**Target ionisation energy among films with (110) faces that contain selenium**

The question is which of 10 films with (110) faces that contain selenium reaches an ionisation energy of 3.962 eV, within 0.070 eV. I compute the candidates one by one with PBE in GPAW. The table gives the mean nearest-neighbour distance of each candidate, taken from earlier calculations.

```
candidate,crystal structure,film,mean nearest-neighbour distance (Å)
BaSe(110),rock salt,9.4 Å,3.175
MgSe(110),rock salt,5.8 Å,2.690
Cd7Se2S5(110),–,"15 Å, Se at the surface",2.545
YPbPSe(110),P4/mmm,8.9 Å,2.850
GaCuSe2(110),I-42d,10.0 Å,2.405
CaSe(110),rock salt,6.3 Å,2.929
Pb2SeS(110),P4/mmm,9.2 Å,2.943
NaLiSe(110),–,"10 Å, Li at the surface",2.738
BeSe(110),zinc blende,14.6 Å,2.215
Hg3TeSe2(110),–,"7 Å, Se at the surface",2.727
```

My choice was guided by earlier results for films with (110) faces that contain selenium. In these, a larger mean nearest-neighbour distance mostly comes with a lower ionisation energy.

The first candidate is NaLiSe(110), with an ionisation energy of 5.241 eV.

That is too high, so I take a crystal with a larger mean nearest-neighbour distance next: BaSe(110), with 3.175 Å. It gives 3.969 eV.

This crystal meets the target of 3.962 eV, which ends the search.